Tuning the mean nearest-neighbour distance of GeSe2 (single layer) by biaxial strain in its plane

For GeSe2 (single layer), the mean nearest-neighbour distance depends on the biaxial strain in its plane. Using PET-MAD-S 1.6 in UPET, we search for the biaxial strain in its plane that gives 2.574 Å, within 0.002 Å. Consider only 0, +0.8, +1.6 and +3.2 %, since runs at any other setting are not possible here.

The run at 0 % returns 2.561 Å. The value so far is too low. Since stretching a crystal usually moves its atoms apart, the next setting is +0.8 %. It gives 2.570 Å.

We proceed further, to +3.2 %, because the previous step fell short. It gives 2.597 Å. The target is bracketed by +0.8 % and +3.2 %. At +1.6 %, inside this interval, the calculation gives 2.579 Å. No available setting meets the tolerance. The target 2.574 Å falls between the results for +0.8 % and +1.6 %, which are adjacent settings. The closest result is 2.570 Å, at +0.8 %. A straight line between the two results gives about +1.16 % for the target.